The question addressed here is at which pressure the mean nearest-neighbour distance of InAgAu2Sn (P3m1) comes to 2.783 Å within 0.003 Å. Calculations with SevenNet-0 in SevenNet provide the answer. Calculations are available only at the settings 0, 2, 4 and 6 GPa.

Starting at 0 GPa, the calculation returns 2.812 Å. Physical reasoning fixes the next step. The present value is too high, and pressure usually brings the atoms closer together, so the search continues with 2 GPa, giving 2.785 Å. This value lies within the tolerance of the target, so the search stops here.